A target substitution energy among germanium-doped crystals

Question: which of 10 germanium-doped crystals has a substitution energy of 0.9 eV, within 0.2 eV? The substitution energy is calculated with PET-OMat-S in UPET, one candidate at a time. Known distances to the site's neighbours of the candidates, from earlier calculations:

| candidate | crystal structure | defect | mean distance to neighbours (Å) |
|---|---|---|---|
| ZnAlGaSe4 | I-4 | Ge-doped, cell of 35 atoms | 2.4499 |
| Ga5InAs4P2 | P3m1 | Ge-doped, cell of 36 atoms | 2.5050 |
| Al2O3 | C2/m | Ge-doped, cell of 60 atoms | 1.7787 |
| In4SbAsP2 | Cm | Ge-doped, cell of 32 atoms | 2.6483 |
| ScAlO3 | R3c | Ge-doped, cell of 40 atoms | 1.9368 |
| FeNiAs4 | R-3m | Ge-doped, cell of 24 atoms | 2.5179 |
| Ga3Sb2As | P3m1 | Ge-doped, cell of 24 atoms | 2.5044 |
| AlAs | NiAs type | Ge-doped, cell of 72 atoms | 2.6935 |
| AlN | rock salt | Ge-doped, cell of 54 atoms | 2.2510 |
| Ga2Ag2TeS3 | C2 | Ge-doped, cell of 32 atoms | 2.4494 |

Earlier results for germanium-doped crystals show that those with a larger distance to the site's neighbours mostly have a lower substitution energy. This guides the choice.

Ge-doped Ga2Ag2TeS3 is calculated first and gives 1.5 eV. Since the value is too high, the next candidate has a larger distance to the site's neighbours: Ge-doped Ga5InAs4P2, with 2.5050 Å. Result: 1.0 eV. This matches the target of 0.9 eV, so this crystal is the one sought. The search ends after two runs.